**A search among crystals of space group P3m1 for a given mean nearest-neighbour distance**

The question here is which of 13 crystals of space group P3m1 has a mean nearest-neighbour distance of 2.55 Å, within 0.02 Å. The mean nearest-neighbour distance is calculated one candidate at a time with MACE-MPA-0 in MACE. Each candidate's mean atomic mass, which is known beforehand, is given below.

| candidate | mean atomic mass (u) |
|---|---|
| InAu | 155.9 |
| PdIrRuSi6 | 63.1 |
| HfTa5Ge3C3 | 111.4 |
| GaCuPtAs | 100.8 |
| AlGaSbAs | 73.3 |
| VGeSnC | 63.6 |
| Mn2HgS3 | 67.8 |
| In2Ni2Au | 108.8 |
| BaAlCdSi2 | 66.6 |
| BaSrCaMgSi2O8 | 33.8 |
| NiIr2Mo2Si4 | 83.0 |
| AuPd3SnBi | 140.7 |
| Cd8SeS7 | 75.2 |

Earlier results for crystals of space group P3m1 show that those with a higher mean atomic mass mostly have a larger mean nearest-neighbour distance. This guides the choice of the next candidate. The first candidate is PdIrRuSi6, and its mean nearest-neighbour distance comes out as 2.45 Å. To bring the value up, we go to a higher mean atomic mass. The candidate Cd8SeS7, at 75.2 u, gives 2.58 Å. Following a straight line through the last two results, the target should lie near a mean atomic mass of 72.4 u. The closest remaining candidate, AlGaSbAs at 73.3 u, gives 2.55 Å. The search is complete after three runs, with this crystal as the result.